### Finding the biaxial strain in the (100) plane at which GeSnO4 (I-4m2) reaches a given mean nearest-neighbour distance

The problem is to find the biaxial strain in the (100) plane at which the mean nearest-neighbour distance of GeSnO4 (I-4m2) reaches 1.8775 Å, within 0.0020 Å. Calculations with PET-OMAD-S+D3(BJ) in UPET 0.3.1 are used to answer it. Only the settings -4.5, -3, -1.5 and 0 % may be used for runs. Intermediate values are not accessible.

At 0 %, the initial run gives 1.9167 Å.

We know from physics that stretching a crystal usually moves its atoms apart. With the present value too high, the appropriate next setting is −3 %, and the calculation there gives 1.8892 Å.

From a linear estimate based on the last two runs, the target should be reached at about −4.3 %. The run at −4.5 %, the nearest possible setting, gives 1.8768 Å.

This agrees with the target within the tolerance, and the search concludes.